The question was which of 9 crystals of the CsCl type that contain arsenic comes to a volume per atom of 17.8 Å³, within 0.5 Å³. I calculated the volume per atom one candidate at a time with PBE in VASP. The mean atomic mass was known beforehand for all candidates, and I have listed it in the table below.

```
candidate	mean atomic mass (u)
InAs	94.87
AsI	100.91
AsO	45.46
BeAs	41.97
TaAs	127.94
NbAs	83.91
BiAs	141.95
CsAs	103.92
ZnAs	70.15
```

The choice was guided by earlier results for crystals of the CsCl type that contain arsenic, where those with a higher mean atomic mass mostly also have a larger volume per atom.

To begin with I took BeAs, which gave 14.1 Å³.

Being too low, the result pointed to a crystal with a higher mean atomic mass. That was ZnAs, at 70.15 u, with a result of 17.9 Å³.

That matches 17.8 Å³, so this crystal is the one the search was after.